# Searching among crystals of two elements for a chosen density

We go through 13 crystals of two elements one at a time, computing the density with PBE in VASP 6.6.1, until one lands within 0.200 g/cm³ of 4.907 g/cm³.

Known beforehand for all candidates, the mean atomic mass is:

```
candidate    structure  mean atomic mass (u)
LuZr             P-3m1                133.10
FeCo9             Amm2                 58.62
ZrCd2      cubic Laves                105.35
AgBr       zinc blende                 93.89
In2O3             C2/m                 55.53
BSb             I4/mmm                 66.28
In4Cu             Ccce                104.57
In2Fe3            R-3m                 79.43
WS3          ReO3 type                 70.00
NaIn         CsCl type                 68.91
SiGe7             Pmm2                 67.06
CuPt         CsCl type                129.31
Al2Si        CdI2 type                 27.35
```

Earlier results for crystals of two elements show that those with a higher mean atomic mass mostly have a higher density. This guides the choice of candidates.

We start with In4Cu and get 7.173 g/cm³. Too high. We pick AgBr with a lower mean atomic mass of 93.89 u and obtain 4.966 g/cm³. Target reached: AgBr gives 4.966 g/cm³, after two runs.